Among 12 crystals that contain sulfur, one is sought whose mean nearest-neighbour distance equals 2.57 Å to within 0.01 Å. Candidates are calculated in turn with PBE+D3(BJ), using VASP.

The mean atomic mass is already known for each candidate and is listed below:

\begin{tabular}{lrr}
\hline
candidate & structure & mean atomic mass (u) \\
\hline
Pt2SnSe3S3 & Cm & 93.55 \\
HfPt2Se5S & Cm & 110.62 \\
Ta2NbWSe2S6 & Pm & 82.41 \\
ZrSeS & P6\_3mc & 67.42 \\
NbSnSe3S & Pm & 80.10 \\
SiSeS & Pban & 46.37 \\
Mo4TeSe4S3 & Cm & 76.96 \\
ZrTaTeS3 & P3m1 & 82.66 \\
HgS & NiAs type & 116.33 \\
Ta2ReMoS8 & Cm & 75.05 \\
NbReTe2S2 & P-6m2 & 99.74 \\
TaNbMo2S8 & Imm2 & 60.19 \\
\hline
\end{tabular}

Among crystals that contain sulfur, a higher mean atomic mass has generally gone together with a larger mean nearest-neighbour distance in earlier results, and the search makes use of this.

Starting with HgS, one obtains a mean nearest-neighbour distance of 2.78 Å. Since the value is too high, ZrTaTeS3 is calculated next, its mean atomic mass (82.66 u) being lower. The result is 2.57 Å. This crystal is the one sought, and the search concludes after two runs.